The aim is to find the pressure at which Ca2Ni6P5 (I4/mmm) has a mean nearest-neighbour distance of 2.3449 Å, to within 0.0010 Å. Calculations were carried out with r2SCAN in VASP 6.6.1. The setting may take the values 0, 2, 4 and 6 GPa and no others.

Starting at 2 GPa, the calculation returns 2.3543 Å. The result up to this point is too high. Given that pressure usually brings the atoms closer together, the setting 4 GPa is taken next, and it gives 2.3455 Å. This result is close enough to the target, within the stated tolerance, and the search ends at this point.